Screening films that contain nitrogen for a set value of minimum direct gap

We look for a crystal among 15 films that contain nitrogen with a minimum direct gap of 0.95 eV, to within 0.07 eV. Each run covers one candidate, with PBEsol in Quantum ESPRESSO.

The table lists the mean nearest-neighbour distance of each candidate as obtained in earlier calculations.

\begin{tabular}{lrrr}
\hline
candidate & crystal structure & film & mean nearest-neighbour distance (Å) \\
\hline
GaBN2(11-20) & R3m & 7.2 Å & 1.605 \\
GaIn3N4(010) & Cm & 3.4 Å & 1.944 \\
YN(001) & rock salt & 7.3 Å & 2.351 \\
AlInSbN(11-20) & P3m1 & 3.9 Å & 2.065 \\
GaAlN2(001) & – & 8 Å, Al at the surface & 2.035 \\
Sc2AlGa3N6(10-10) & P31m & 14.8 Å & 1.929 \\
BN(110) & zinc blende & 19.1 Å & 1.541 \\
Ga3InN4(010) & Cm & 8.2 Å & 1.927 \\
Sc3Al2N5(110) & I4/mmm & 6.5 Å & 2.061 \\
InAlN2(110) & I-42d & 6.6 Å & 1.903 \\
Ga2PN(100) & Pmn2\_1 & 7.0 Å & 1.995 \\
AlBPN(11-20) & P3m1 & 7.9 Å & 1.706 \\
YScInN3(110) & I4mm & 7.0 Å & 2.234 \\
CsReN2F2(001) & C2/c & 12.2 Å & 1.989 \\
Sr3AlN3(0001) & P6\_3/m & 5.3 Å & 2.149 \\
\hline
\end{tabular}

Earlier results for films that contain nitrogen show that those with a larger mean nearest-neighbour distance mostly have a smaller minimum direct gap. This guides the choice.

The first candidate is Sc2AlGa3N6(10-10), with a minimum direct gap of 2.03 eV. Above target. The next candidate, YScInN3(110), has a larger mean nearest-neighbour distance of 2.234 Å and gives 0.88 eV. With the target, 0.95 eV, met, this is the crystal sought. The search ends after two runs.